Selecting from crystals of three elements by density

This section searches 12 crystals of three elements for a density of 4.054 g/cm³, with a tolerance of 0.300 g/cm³. We compute the density of one candidate after another with TPSS in VASP.

For every candidate the mean atomic mass is already known. The table gives it.

| candidate | structure | mean atomic mass (u) |
|---|---|---|
| Al2Ga3As5 | I-4m2 | 64 |
| ScAuGe | P6_3mc | 105 |
| Al10CoMo | R-3 | 35 |
| KYO2 | R-3m | 40 |
| TiMoN | P3m1 | 53 |
| TaNbN | P4/nmm | 96 |
| InAu7O4 | C2/m | 130 |
| In2SbN | P-4m2 | 91 |
| MgHfO3 | R3c | 50 |
| ZrTaC2 | P4/mmm | 74 |
| NbVC | P3m1 | 52 |
| TiPbS3 | cubic perovskite | 70 |

Earlier results for crystals of three elements show that those with a higher mean atomic mass mostly have a higher density. This guides the choice of candidates.

1. The first candidate is MgHfO3, and its density comes out as 7.272 g/cm³.
2. Since the result exceeds the target, the next candidate has a lower mean atomic mass. We take Al10CoMo (35 u) and find 3.952 g/cm³.

The result meets the target of 4.054 g/cm³, so this crystal is the one sought.